Finding the share of Cl replaced by I that gives LiCl (rock salt) the wanted longitudinal speed of sound

This part concerns LiCl (rock salt). Using PBEsol calculations in Quantum ESPRESSO, I search for the share of Cl replaced by I at which its longitudinal speed of sound is 3.8 km/s, give or take 0.1 km/s. Runs are possible only at 0, 25, 50, 75 and 100 %, so the answer has to come from these settings.

At 0 % I get 5.5 km/s. Since the first value, taken at one end of the available settings, was too high, the remaining candidates all lie on a single side. Next comes 25 %, and it gives 4.4 km/s. From a straight line through the two most recent points, the target should be near 39 %. Running at 50 %, the closest available setting, gives 3.8 km/s. Since this is within the tolerance, no further runs were needed.